Using the unnamed code with r2SCAN, the substitution energy is calculated for one of 9 arsenic-doped crystals that contain silicon after another, until one comes within 0.100 eV of 0.579 eV.

The change in volume per atom of each candidate comes from earlier calculations and is collected in the following table.

| candidate | crystal structure | defect | change in volume (%) |
|---|---|---|---|
| Zr3Ti3SiGe2 | P-62m | As-doped, cell of 54 atoms | −0.1 |
| Ti6SiGe2 | P-62m | As-doped, cell of 54 atoms | 0.1 |
| HfNi2Si2 | I4/mmm | As-doped, cell of 45 atoms | 0.4 |
| Co3NiSi8 | Pmmm | As-doped, cell of 24 atoms | 1.0 |
| Ti2Ta2Si3Ge | Pm | As-doped, cell of 32 atoms | −0.1 |
| CdCu2SiS4 | Pmn2_1 | As-doped, cell of 32 atoms | 1.2 |
| HfTiSi2 | Pmn2_1 | As-doped, cell of 32 atoms | 0.4 |
| ZrSiO4 | I4_1/a | As-doped, cell of 24 atoms | 7.6 |
| Si5C | C2/m | As-doped, cell of 36 atoms | 4.0 |

Earlier results for arsenic-doped crystals that contain silicon show that those with a larger change in volume per atom mostly have a higher substitution energy, which helps guide the choice. The search starts with As-doped Ti6SiGe2, which gives −0.721 eV. To bring the value up, a crystal with a larger change in volume per atom is needed. As-doped CdCu2SiS4, with a change in volume per atom of 1.2 %, gives 1.757 eV. To bring the value down, a crystal with a smaller change in volume per atom is needed. As-doped HfNi2Si2, with a change in volume per atom of 0.4 %, gives 0.614 eV. That is close enough to 0.579 eV, which makes this the crystal the search was after.